The goal is to find which of 12 crystals that contain oxygen has a maximum atomic spin moment of 3.588 μB, within 0.100 μB. The maximum atomic spin moment is calculated with PBE in CP2K 2026.2, one candidate at a time. These calculations start from structures that had already been relaxed with PBEsol. The table below lists the density of states near the Fermi level of each candidate. These values come from earlier calculations.

| candidate | DOS within 0.2 eV of the Fermi level (states/eV per atom) |
|---|---|
| Y2AlRuO6 (P4/mmm) | 0.377 |
| VPbO3 (P4mm) | 0.182 |
| RhMoS2O2 (Cmmm) | 0.724 |
| La2MnAlO6 (P4/mmm) | 0.111 |
| Fe2SnPbO6 (Fm-3m) | 0.380 |
| NbVO4 (Cmmm) | 0.514 |
| SrHfFe2O6 (R32) | 0.455 |
| Mg3Cu2O5 (R-3m) | 0.725 |
| Mg4MnO5 (I4/mmm) | 0.039 |
| LaTiO3 (P3m1) | 0.872 |
| CdCoO2 (Pmc2_1) | 0.276 |
| V2AuBiO6 (Pmm2) | 0.364 |

Earlier results for crystals that contain oxygen show a trend. Those with a higher density of states near the Fermi level mostly have a smaller maximum atomic spin moment. We use this to guide the choice.

For the first run, I chose Fe2SnPbO6. Its calculated maximum atomic spin moment is 2.897 μB. The value lies below the target. A crystal with a lower density of states near the Fermi level is therefore next. This is VPbO3, at 0.182 states/eV per atom. The result is 1.083 μB. The result for VPbO3 is further from the target than before. The rule of thumb predicted the opposite. So the density of states near the Fermi level does not explain everything. The search continues from here. Since the value is too low, the search moves to a lower density of states near the Fermi level. The next candidate is Mg4MnO5, with 0.039 states/eV per atom. It gives 4.694 μB. Following a linear estimate, the target should lie at a density of states near the Fermi level of about 0.083 states/eV per atom. No remaining crystal is closer to this than La2MnAlO6, at 0.111 states/eV per atom. Its result is 3.588 μB. The target of 3.588 μB is met within the tolerance. The search over crystals took four runs.